The aim is to find the strain along [110] under uniaxial stress at which the volume per atom of AlN (rock salt) reaches 7.936 Å³, to within 0.008 Å³. This is determined from calculations with HSE12 in VASP 6.6.1. The settings open to calculation are limited to -3, -2, -1 and 0 %.

The first run, at 0 %, gives 8.108 Å³. At this stage the result is too high. It is known that stretching a crystal usually gives it more volume, so the search moved to -1 %, which gave 8.051 Å³. The last two runs, joined by a straight line, reach the target at approximately -3.0 %. The next run is therefore at -3 %, which gives 7.940 Å³. The result is within the tolerance, and no further runs are needed.

Below is the full set of runs, listed in the order performed.

```
strain (%)  volume per atom (Å³)
0                          8.108
-1                         8.051
-3                         7.940
```